Target: a uniaxial stress of 0.24 GPa for PdSeS (P2_1/c), within 0.02 GPa. Setting: strain along [001] under uniaxial stress. Method: r2SCAN+rVV10 in the unnamed code. Calculations are available only at -1, -0.5, +0.5 and +1 %.

A first run at -0.5 % yields -0.12 GPa. So far the value is too low. The next setting is +0.5 %, chosen because more stretching needs more tensile stress. It gives 0.12 GPa. A straight line through the last two points meets the target near +1.00 %. We take +1 %, the nearest setting, which gives 0.24 GPa. This is within the tolerance of the target, so the search stops.

The runs are summarized below in the order performed.

| strain (%) | uniaxial stress (GPa) |
|---|---|
| -0.5 | -0.12 |
| 0.5 | 0.12 |
| 1 | 0.24 |